# Searching crystals that contain sulfur for a desired elastic constant C11

Using PET-MAD-S 1.6 in UPET, we went through 11 crystals that contain sulfur one candidate at a time, looking for one with an elastic constant C11 of 33 GPa, within 7 GPa.

We start from the volume per atom values of the candidates, which earlier calculations have already provided.

| candidate | structure | volume per atom (Å³) |
|---|---|---|
| B2CS | R3m | 9.086 |
| CdPb2S3 | P-3m1 | 24.395 |
| NbSF2 | P4/mmm | 19.518 |
| Cd4TeSe2S | P3m1 | 29.393 |
| Zn5Te4S | R3m | 26.692 |
| MgCdHgS3 | P3m1 | 24.743 |
| Mg2Zn4Se3S3 | P3m1 | 22.191 |
| Pb5Te4S | I4/mmm | 33.502 |
| Cs2S | P6_3/mmc | 38.096 |
| CuPb4Se4S4 | R3m | 26.569 |
| Al4P2S3 | P-6m2 | 18.807 |

Earlier results for crystals that contain sulfur show that those with a larger volume per atom mostly have a lower elastic constant C11, and we use this to guide the choice among them.

We begin with Cd4TeSe2S, whose elastic constant C11 comes out at 68 GPa. To bring the result down, we pick a crystal with a larger volume per atom, namely Pb5Te4S (33.502 Å³), and obtain 67 GPa. The result exceeds the target, which points to a larger volume per atom. We therefore take Cs2S (38.096 Å³) and obtain 34 GPa. This meets the target of 33 GPa within the tolerance, so the search ends with this crystal.